**Screening crystals that contain cobalt for a target density of states near the Fermi level**

The aim is to find, among 13 crystals that contain cobalt, a crystal whose density of states near the Fermi level is 0.35 states/eV per atom to within 0.02 states/eV per atom. Candidates are calculated one after another using PBE in CP2K. The geometries were not optimised in these runs but taken from relaxations performed with PBEsol.

The mean atomic mass of each candidate is already known and is listed below.

| candidate | mean atomic mass (u) |
|---|---|
| Co2PtIr (C2/m) | 126.3 |
| CoNiSiGe (Pmm2) | 54.6 |
| Co4Si3Ge (Pm) | 49.1 |
| CoPdSiGe (Pmn2_1) | 66.5 |
| AlCoRu (I4mm) | 62.3 |
| FeCoNiSi6 (Imm2) | 38.0 |
| Al2CoNi (Pmc2_1) | 42.9 |
| CoCu2Ag (P2) | 73.5 |
| Co2IrSi6 (P-3m1) | 53.2 |
| CoSe (NiAs type) | 69.0 |
| MnFe2CoGe2 (P3m1) | 61.8 |
| ZrHfCo4Si4 (C2/m) | 61.8 |
| HfCoNiSi2 (I-4m2) | 70.5 |

The selection is guided by a trend seen in earlier results for crystals that contain cobalt: those with a higher mean atomic mass tend to have a higher density of states near the Fermi level.

The first candidate is Co2PtIr, with a density of states near the Fermi level of 1.18 states/eV per atom. The value lies above the target. Moving to a lower mean atomic mass, the next choice is Co2IrSi6 (mean atomic mass: 53.2 u), with the result 0.33 states/eV per atom. Since the value is sufficiently close to the target of 0.35 states/eV per atom, this is the crystal that was being looked for. The search required two runs.